**Identifying, among crystals of space group Pmmm, a crystal of given maximum atomic spin moment**

This search looks for a crystal with a maximum atomic spin moment of 1.53 μB, within 0.09 μB, among 11 crystals of space group Pmmm. Each candidate is calculated separately with PBE as implemented in VASP.

The mean nearest-neighbour distance of each candidate is known from earlier calculations and is listed below.

| candidate | mean nearest-neighbour distance (Å) |
|---|---|
| Ni5Pt | 2.474 |
| MnFePdPt | 2.692 |
| FePt3 | 2.716 |
| NbV2MoO8 | 1.977 |
| Ti2VWO8 | 1.969 |
| TiFeNiPt | 2.632 |
| Mn2ZnAl4Ni | 2.588 |
| Co2NiPd | 2.451 |
| MnFe2Ni7Ru2 | 2.515 |
| GaFe2Cu2Ag3 | 2.668 |
| Ni2PdPt | 2.633 |

Among crystals of space group Pmmm, a larger mean nearest-neighbour distance has in earlier results mostly gone with a larger maximum atomic spin moment, and the choice is made accordingly. FePt3 is calculated first. Its maximum atomic spin moment is 3.11 μB. Since the value exceeds the target, the search moves to a smaller mean nearest-neighbour distance and takes Co2NiPd (2.451 Å). Its result is 1.84 μB. The result is too high. The next candidate therefore has a smaller mean nearest-neighbour distance: NbV2MoO8, at 1.977 Å, which gives 1.56 μB. This lies within the tolerance, which identifies this crystal as the one sought.